We searched for the strain along [0001] under uniaxial stress that gave GdAlGa2O6 (R3) a uniaxial stress of 1.60 GPa, within 0.30 GPa. The calculations used PBEsol in VASP. The available settings were -1.5, -0.75, +0.75 and +1.5 %. No others could be used.

First we tried +1.5 %. That gave 3.30 GPa. So far the result was too high. It is known that more stretching needs more tensile stress. That pointed to -0.75 % as the next setting. The run gave -1.68 GPa. Fitting a straight line to the last two points gave about +0.73 %. At +0.75 %, the nearest available setting, the value was 1.65 GPa. That met the tolerance. The search was over after three runs.